The aim was to find the pressure for which the lattice parameter b of FeCo2NiB4 (Pm) equals 3.0199 Å within 0.0020 Å. All runs used PET-OMat-S in UPET. Calculations are available only at the following settings: 0, 4, 8 and 16 GPa.

The first setting, 0 GPa, gives a value of 3.0308 Å. It is known that pressure usually shortens the lattice parameters. As the value so far was too high, the search moved to 4 GPa, where the result was 3.0191 Å. This agrees with the target of 3.0199 Å within the tolerance, and the search ends after two runs.